## Which of the crystals that contain selenium has the wanted effective electron mass

We look for a crystal with an effective electron mass of 0.335 mₑ, allowing 0.040 mₑ, among 12 crystals that contain selenium. One candidate at a time is calculated with PBEsol in the unnamed code. Earlier calculations give the minimum direct gap for every candidate, as listed below.

| candidate | structure | minimum direct gap (eV) |
|---|---|---|
| Cd5TeSe4 | I-4m2 | 0.369 |
| IrSnSe | P2_1/c | 0.865 |
| MgHfSe3 | R-3 | 1.689 |
| Li2H6SeSO10 | P1 | 4.082 |
| TaCu3Se4 | P-43m | 1.953 |
| La2SeNF | C2/m | 2.284 |
| MgCdSe2 | P3m1 | 1.299 |
| Zn5Te4Se | R3m | 0.680 |
| K3NaSe2O8 | P-3m1 | 3.820 |
| GaCd2AgSe4 | I-42m | 0.318 |
| LaInSe3 | Pnma | 0.885 |
| WSe3 | P4/ncc | 0.468 |

For crystals that contain selenium, previous results suggest a simple guide: where the minimum direct gap is larger, the effective electron mass is mostly larger as well. The candidates are picked with this in mind. First calculated is Cd5TeSe4, and the result is 0.043 mₑ. That is too low, so the next candidate has a larger minimum direct gap: IrSnSe, with 0.865 eV. It gives 2.739 mₑ. A linear estimate from the last two results places the target near a minimum direct gap of 0.423 eV. The closest remaining candidate is WSe3, at 0.468 eV. It gives 0.321 mₑ. With this result the search is complete, and this is the crystal that was looked for.